The task is to find the biaxial strain in the (0001) plane at which the shear modulus of AlInO3 (R3m) reaches 92.40 GPa, within 0.50 GPa. Calculations with PBEsol in Quantum ESPRESSO answer this. Calculations are available only at -2.4, -1.2, 0, +1.2 and +2.4 %.

The starting point is 0 %. There the value is 88.54 GPa. The target is higher than this. To learn which way to go, a second run is made at -1.2 %. It yields 90.60 GPa.

The last two runs define a straight line. It meets the target at about -2.2 %. The next run is at -2.4 %, the nearest available setting, and gives 92.07 GPa. The tolerance is met. The search took three runs in total.

The following table repeats the runs from the text. Their order matches the order in which they were made.

| strain (%) | shear modulus (GPa) |
|---|---|
| 0 | 88.54 |
| -1.2 | 90.60 |
| -2.4 | 92.07 |